Search over strain along [001] under uniaxial stress for a target volume per atom in Ga2HgSe4 (I-4)

This record follows a search for the strain along [001] under uniaxial stress that brings the volume per atom of Ga2HgSe4 (I-4) to 25.51 Å³, within 0.01 Å³. All runs used PBEsol in GPAW. Keep in mind that runs exist for -1.5, -0.75, 0, +0.75 and +1.5 % only.

Starting at -0.75 %, we obtain 25.43 Å³.

We know that stretching a crystal usually gives it more volume. With the value too low, the next run uses +0.75 % and gives 25.51 Å³. With this result the target of 25.51 Å³ is met, and the search ends.